The mean nearest-neighbour distance of Zn4Te3Se (R3m) depends on the share of Te replaced by S. Runs with PBE in SIESTA are used to find where it comes to 2.6185 Å, within 0.0100 Å. Runs can only be done at 0, 16.7, 50, 83.3 and 100 %. Nothing in between is available.

At 16.7 %, the first calculation yields 2.5443 Å. With the value too low and no trend from one run, the next calculation at 50 % gives 2.4730 Å. Wrong direction: the next setting is 0 %, on the opposite side, and it yields 2.6234 Å. The run at 0 % gives 2.6234 Å, which meets the target, after three runs in total.

For reference, the runs are collected here in the order in which they were carried out.

```
share replaced (%),mean nearest-neighbour distance (Å)
16.7,2.5443
50,2.4730
0,2.6234
```